Among 8 crystals of the CsCl type, we look for a maximum zone-centre phonon frequency without LO shift of 182.8 cm⁻¹ within 2.0 cm⁻¹, calculating one candidate after another with rev-vdW-DF2 in VASP.

For each candidate, the mean nearest-neighbour distance is known from earlier calculations and is shown below.

| candidate | mean nearest-neighbour distance (Å) |
|---|---|
| WMo | 2.7359 |
| NbW | 2.7910 |
| ZnAu | 2.7401 |
| CuW | 2.6157 |
| MgAg | 2.8575 |
| MgSc | 3.0932 |
| LuMg | 3.1961 |
| FePd | 2.6170 |

Candidates are chosen using a trend seen in earlier results for crystals of the CsCl type. Those with a larger mean nearest-neighbour distance mostly show a higher maximum zone-centre phonon frequency without LO shift. The calculation for LuMg, the first candidate, yields a maximum zone-centre phonon frequency without LO shift of 223.8 cm⁻¹. Since the value is above the target, we turn to MgAg, with a smaller mean nearest-neighbour distance of 2.8575 Å. It returns 202.7 cm⁻¹. To bring the value down, the next candidate has a smaller mean nearest-neighbour distance. This is WMo at 2.7359 Å, giving 183.1 cm⁻¹. With this, the crystal that was looked for is found.